**The biaxial strain in the (001) plane at which LaInO3 (Pnma) reaches a chosen mean nearest-neighbour distance**

For LaInO3 (Pnma), the mean nearest-neighbour distance is to be brought to 2.210 Å, within 0.001 Å, by choosing the biaxial strain in the (001) plane. Calculations with PBEsol in VASP at different settings settle the question. Calculations are available only at -1.2, 0, +1.2 and +2.4 %, so the answer has to be chosen from among these settings.

At 0 %, the first run gives a value of 2.206 Å.

The result up to now is too low. It is known that stretching a crystal usually moves its atoms apart, so the setting should be changed in that sense, and we therefore try +1.2 %, obtaining 2.209 Å.

This is within the tolerance, so the search ends here after two runs.